### Finding the biaxial strain in the (001) plane that gives TiO2 (I4_1/amd) a target strain normal to the plane

We look for the biaxial strain in the (001) plane at which TiO2 (I4_1/amd) has a strain normal to the plane of −1.380 %, within 0.300 %, and run PBEsol calculations in Quantum ESPRESSO to find it. Runs exist only at the following settings: -2, -1, +1 and +2 %.

At +2 %, the first calculation yields −2.761 %. So far the result is too low. Because a crystal that is stretched in a plane usually gets thinner across it, the next run uses +1 % and obtains −1.462 %. The result is close enough to the target, and no further run is needed.